## Searching crystals that contain calcium for a target band gap

Which of 10 crystals that contain calcium has a band gap of 2.69 eV, within 0.20 eV? We calculate the band gap with WC in SIESTA, one candidate after another.

Earlier calculations give the formation energy of each candidate, as the following table lists.

```
candidate          formation energy (eV/atom)
BaCa3Cl4F4 (I4mm)                       -3.35
SrCaTi2O6 (P4mm)                        -3.35
CaYMg4 (P-6m2)                          -0.11
SrCa3O4 (Pm-3m)                         -3.12
Ca4Cl5F3 (Pm)                           -3.23
CaCuSeO (Cmcm)                          -1.44
CaCuS2 (P4/mmm)                         -1.15
Sr6Ca3La5 (Pm)                           0.09
CaZn5 (P6/mmm)                          -0.25
CaMgNCl (I-4m2)                         -1.41
```

The choice follows a trend from earlier results for crystals that contain calcium: where the formation energy is higher, the band gap is mostly smaller.

We begin with CaZn5, which gives 0.00 eV. To bring the result up, we take a crystal with a lower formation energy, namely CaCuSeO at -1.44 eV/atom. Its result is 0.00 eV. The result is too low. A lower formation energy points to SrCa3O4, with -3.12 eV/atom, and the calculation gives 3.23 eV. None of the untried candidates has a formation energy between -3.12 eV/atom and -1.44 eV/atom, the range in which the results so far and the search rule place the wanted crystal. The search therefore ends after three runs without finding it. The closest value belongs to SrCa3O4, at 3.23 eV.